How I found the biaxial strain in its plane for a chosen mean nearest-neighbour distance in Mo2SeS3 (single layer)

The question is at which biaxial strain in its plane the mean nearest-neighbour distance of Mo2SeS3 (single layer) reaches 2.477 Å, within 0.001 Å. I answered it with GFN1-xTB calculations in tblite. My runs are limited to -0.8, 0, +0.8 and +1.6 %, with nothing in between.

My first run was at 0 %, which gives 2.470 Å. So far the value is too low. We know that stretching a crystal usually moves its atoms apart, so the next setting I tried was +0.8 %. It gave 2.477 Å. Since this is within the tolerance, I ended the search here.